Calculations with MACE-MPA-0 in MACE determine at which biaxial strain in the (001) plane the volume per atom of TiPtSi (Pnma) reaches 15.421 Å³, to within 0.030 Å³. Only the settings 0, +1, +2 and +3 % can be computed.

Run one, at 0 %: 15.039 Å³. The value so far is too low. Since stretching a crystal usually gives it more volume, the next run uses +2 %, which gives 15.409 Å³. This meets the target: at +2 %, the value is 15.409 Å³, after two runs.